Searching crystals that contain vanadium for a chosen formation energy

The question here is which of 9 crystals that contain vanadium has a formation energy of −2.1795 eV/atom, within 0.0900 eV/atom. The formation energy is calculated one candidate at a time with PBEsol in Quantum ESPRESSO. The mean atomic mass of each candidate is already known and is listed in the table below.

| candidate | structure | mean atomic mass (u) |
|---|---|---|
| MgSc2V2Cd | Cmmm | 55 |
| ZrV3N4 | Cmmm | 38 |
| SrVO3 | cubic perovskite | 37 |
| Li2TaVO6 | R3 | 34 |
| Ti2TaVSe8 | Cmm2 | 80 |
| VFeSb | half-Heusler | 76 |
| HfTaVN3 | P3m1 | 75 |
| VGaO4 | P2/c | 31 |
| V2MnCrO7 | C2 | 29 |

Earlier results for crystals that contain vanadium show that those with a higher mean atomic mass mostly also have a higher formation energy. This was used to guide the choice of candidates.

The search starts with MgSc2V2Cd, which gives 0.1323 eV/atom. Since the result is above the target, a crystal with a lower mean atomic mass is chosen next. This is V2MnCrO7, whose mean atomic mass is 29 u, and it gives −2.1467 eV/atom. The result is within the tolerance, which means this crystal is the answer, found after two runs.